**Dependence of the minimum direct gap of Li2O (antifluorite) on the biaxial strain in the (110) plane**

At what biaxial strain in the (110) plane does the minimum direct gap of Li2O (antifluorite) come to 5.40 eV, within 0.02 eV? To find out, calculations were run with AM05 in Elk. Before these calculations, the structures had been relaxed with r2SCAN. Calculations are available only at the settings 0, +0.8, +1.6 and +2.4 %.

The search begins at 0 %, where the result is 5.50 eV. First run: extreme setting, value too high. Only the settings on one side remain, so +1.6 % comes next. Result: 5.27 eV.

The last two results, joined by a straight line, point to about +0.70 %. Since the nearest available setting is +0.8 %, the next run is made there. It gives 5.39 eV. This meets the target of 5.40 eV within the tolerance, and the search concludes after three runs.

Each run mentioned above appears in the table below, listed in the order of its calculation.

```
strain (%),minimum direct gap (eV)
0,5.50
1.6,5.27
0.8,5.39
```